Aim of this series: pick out, from 12 films with (11-20) faces, a crystal with a surface energy of 3.09 J/m² within 0.09 J/m², calculating one candidate at a time with PET-OMAD-S in UPET. Known from previous calculations, the mean nearest-neighbour distance of the candidates was as follows.

| candidate | crystal structure | film | mean nearest-neighbour distance (Å) |
|---|---|---|---|
| MgZnO2(11-20) | R3m | 9.8 Å | 1.925 |
| Ga2CS(11-20) | R3m | 5.3 Å | 2.017 |
| WN(11-20) | WC type | 5.7 Å | 2.088 |
| ZnHgTeSe(11-20) | P3m1 | 8.6 Å | 2.500 |
| GaAs(11-20) | wurtzite | 4.0 Å | 2.404 |
| Mg2SeS(11-20) | P3m1 | 10.4 Å | 2.438 |
| MoP(11-20) | WC type | 8.1 Å | 2.401 |
| CdSnP2(11-20) | P3m1 | 6.2 Å | 2.475 |
| SnTeSe(11-20) | P3m1 | 6.2 Å | 2.717 |
| HfNbCN(11-20) | R3m | 9.6 Å | 2.145 |
| W2CO(11-20) | P3m1 | 5.9 Å | 1.992 |
| HfSiC2(11-20) | P3m1 | 8.4 Å | 1.915 |

Previous results for films with (11-20) faces had shown that the surface energy was mostly lower where the mean nearest-neighbour distance was larger. This was used to pick candidates.

First candidate: MoP(11-20). Its surface energy came out as 2.56 J/m². Since the value was too low, the next candidate needed a smaller mean nearest-neighbour distance. HfNbCN(11-20), at 2.145 Å, was run and gave 3.04 J/m². The value fell within the tolerance, so the search ended with this crystal.